In this section I try to find which of 10 films with (110) faces has an electron affinity of 4.145 eV to within 0.100 eV, calculating the electron affinity of one candidate after another with SCAN in VASP 6.6.1. The crystal structures used here had already been relaxed with PBE before these calculations were carried out. From earlier calculations, the band gap is available for every candidate, as shown in the following table.

```
candidate    crystal structure    film  band gap (eV)
CsCl(110)            rock salt  22.5 Å          4.849
TiPtSi(110)       half-Heusler  10.4 Å          0.194
NaBr(110)            rock salt   8.5 Å          4.392
TiSnO4(110)             I4_1md   9.5 Å          2.751
RbKIBr(110)             P4/mmm  14.1 Å          4.601
YN(110)              rock salt   8.7 Å          0.200
HgTe(110)          zinc blende   7.1 Å          0.708
GaAs(110)          zinc blende  12.2 Å          1.005
SiO2(110)               C222_1   4.4 Å          6.088
Si2N2O(110)             Cmc2_1  18.9 Å          4.192
```

Among films with (110) faces, previous results suggest that when the band gap is larger, the electron affinity is mostly smaller, so this relation was used to select candidates.

1. I started with Si2N2O(110), and its electron affinity comes out as 2.795 eV.
2. This is too low, so the next candidate should have a smaller band gap: GaAs(110), with a band gap of 1.005 eV, which gives 4.093 eV.

That is within the tolerance, which identifies this crystal as the one being searched for.